# Selection of a crystal by Debye temperature from crystals that contain palladium

Which of 11 crystals that contain palladium has a Debye temperature of 456 K, within 9 K? To answer this, MACE-MPA-0 calculations in MACE 0.3.16 were run for one candidate at a time. Each candidate's mean atomic mass was available in advance and is tabulated here.

```
candidate,mean atomic mass (u)
NiPd3Pt2Ge3 (Pm),109.56
Ni12Pd2Pt (C2/m),74.15
Ag2Hg4Pd3 (Fmm2),148.60
Co4Pd (C2/m),68.43
Ni2PdPtSi3Ge (Pm),71.97
Al5CoPd3 (Imm2),57.01
PdSb (NiAs type),114.09
ScTaPd2Sn2 (R3m),112.69
Co2NiPd (R-3m),70.74
Co3Pd2 (C2/m),77.93
NiPdPt6Si8 (Pm),97.52
```

The search drew on earlier results for crystals that contain palladium, in which a higher mean atomic mass mostly coincided with a lower Debye temperature. First, Ni12Pd2Pt was calculated. Its Debye temperature came out as 427 K. Below target, so the search moved to a lower mean atomic mass: Co4Pd (68.43 u) gave 456 K. This was the crystal sought, and the search for 456 K ended after two runs.